**Adjustment of the band gap of SiGe (zinc blende) through the thickness of a hydrogen-capped film with (110) faces**

Calculations with HSE06@PBE, performed in GPAW, are used to find the thickness of a hydrogen-capped film with (110) faces that brings the band gap of SiGe (zinc blende) to 1.66 eV within 0.04 eV. The geometries were not relaxed in these calculations but had been optimized earlier with PBEsol. The settings accessible to the calculations are restricted to 5.9, 9.8, 13.7 and 17.6 Å.

The search is started at 13.7 Å, which yields 1.50 eV.

With the value too low and the direction of change not yet known, a second setting, 5.9 Å, is tried. This gives 2.16 eV.

The target lies between the results at 5.9 Å and 13.7 Å, so the next calculation is carried out at 9.8 Å, giving 1.67 eV.

The target value, 1.66 eV, is thus reached within the tolerance, and the search was stopped.